Which of 9 crystals that contain gallium has a minimum direct gap of 2.476 eV, within 0.070 eV, is examined here with LDA in GPAW, the minimum direct gap being calculated for one candidate at a time. For each candidate, the volume per atom obtained in earlier calculations is given in the table below.

```
candidate         volume per atom (Å³)
LiGaSe2 (I-42d)                  22.33
GaInAsP (R3m)                    23.46
Ga4Se3S (P3m1)                   22.78
Al2GaAsP2 (Imm2)                 20.81
Ga3AlAs4 (P-43m)                 22.34
GaCu2BSe4 (I-4)                  18.48
YAl2GaN4 (P3m1)                  12.17
YGaSe3 (P3m1)                    25.09
GaAgTe2 (I-42d)                  28.72
```

Earlier results indicate that, within crystals that contain gallium, the minimum direct gap mostly falls as the volume per atom rises: those with a larger volume per atom have a smaller minimum direct gap. The search was directed on this basis.

The search is begun with LiGaSe2, giving 2.129 eV.

To raise the result, a crystal with a smaller volume per atom is selected: Al2GaAsP2 (20.81 Å³). Its calculation yields 1.526 eV.

Contrary to expectation, the calculation of Al2GaAsP2 moves the result away from the target. The volume per atom is thus not all that counts, and the search is continued. To raise the result, a crystal with a smaller volume per atom is selected: GaCu2BSe4 (18.48 Å³). Its calculation yields 1.004 eV.

The value for GaCu2BSe4 does not follow the rule of thumb and lies further from the target. Other factors besides the volume per atom must therefore play a role, and the search goes on. To raise the result, a crystal with a smaller volume per atom is selected: YAl2GaN4 (12.17 Å³). Its calculation yields 2.468 eV.

This crystal is therefore the one that was sought, and the search was concluded after four runs.